# Screening films with (100) faces by ionisation energy

Here, 12 films with (100) faces are candidates. One of them should have an ionisation energy of 8.112 eV, within 0.200 eV. The candidates are calculated one by one with PBE0@PBE, using GPAW. For the structures, an earlier relaxation with PBE was used.

For each candidate, band gap has already been calculated. The results are given in the table.

```
candidate       crystal structure                    film  band gap (eV)
NbAlO4(100)                  C2/m                  17.5 Å          5.895
Cs2Se3(100)                Cmc2_1                   8.1 Å          2.703
AlGa2P2N(100)                Imm2                   3.6 Å          2.676
SrCaH4(100)                Pmn2_1                   7.5 Å          4.840
Al3Ga2As5(100)               Imm2                   6.1 Å          1.543
MgZnF4(100)                  Cmmm                  10.1 Å          7.283
Ge4Se5S3(100)                  C2                  15.3 Å          2.988
SiGeN2O(100)                 P2_1                  14.5 Å          5.119
MgZnO2(100)                Pmn2_1                   9.9 Å          4.549
AlGa3InP5(100)                  –  9 Å, In at the surface          2.578
SnO2(100)                       –   7 Å, O at the surface          3.554
SrZnPF(100)                P4/nmm                   4.0 Å          2.811
```

Earlier results for films with (100) faces show that those with a larger band gap mostly have a higher ionisation energy. This is used to guide the choice. A first calculation is made for AlGa3InP5(100). It gives 5.224 eV. The result is too low. A larger band gap is therefore sought. SiGeN2O(100) is chosen (5.119 eV), and it gives 8.137 eV. The target of 8.112 eV is met by this crystal. The search stops here.